The band gap of Al2Cu2TeS3 (C2) depends on the biaxial strain in the (100) plane. Target: 1.801 eV, tolerance 0.005 eV. Each run is an mBJ calculation in VASP. Before these calculations, the structures were relaxed with r2SCAN. Results can be obtained only for 0, +0.75, +1.5 and +2.25 %.

The first run is at +0.75 %. It gives 1.858 eV. Too high. The direction is not yet known. A probe at 0 % gives 1.894 eV. A straight line through the last two runs reaches the target at about +1.94 %. The nearest available setting is +2.25 %. It gives 1.801 eV. The result is close enough to 1.801 eV. The search ends here, after three runs.